**Minimum direct gap of LiAgF2 (I-42d) as a function of thickness of a film with (110) faces**

At which thickness of a film with (110) faces does the minimum direct gap of LiAgF2 (I-42d) reach 2.948 eV, within 0.050 eV? Calculations with PBE in VASP answer this. The data set covers 3.7, 5.5, 7.3 and 9.2 Å and no other settings.

The search begins at 7.3 Å, with a result of 2.125 eV. The result is below the target. A second run at 3.7 Å shows the direction. It gives 2.917 eV. This is within the tolerance. The search ends here.